The search seeks, among 11 crystals that contain oxygen, one with a density of 8.035 g/cm³ to within 0.200 g/cm³, calculating each candidate in turn with PBE in VASP. Known values of mean atomic mass for the candidates are as follows.

| candidate | structure | mean atomic mass (u) |
|---|---|---|
| InBiO3 | R32 | 74.36 |
| Y4S5O | Cm | 53.19 |
| GaPO4 | I-4 | 27.45 |
| SrTiSnPbO6 | P4_2/mmc | 55.74 |
| Ba2Li2Mg2O5 | P-3m1 | 37.92 |
| Zn6CuO7 | Imm2 | 40.56 |
| MgZn2CdO4 | Cm | 41.43 |
| SiO2 | C2 | 20.03 |
| Mg3N2O8 | P2_1/c | 17.61 |
| YNbCd2O6 | Cc | 50.26 |
| TiZnO3 | R-3 | 32.25 |

Earlier results for crystals that contain oxygen show that those with a higher mean atomic mass mostly have a higher density, which guides the choice of candidates.

The first candidate, Mg3N2O8, gives a density of 2.676 g/cm³.

Since the value is too low, InBiO3 follows, with its higher mean atomic mass of 74.36 u. The result is 8.128 g/cm³.

It is thus the crystal sought, found after two runs.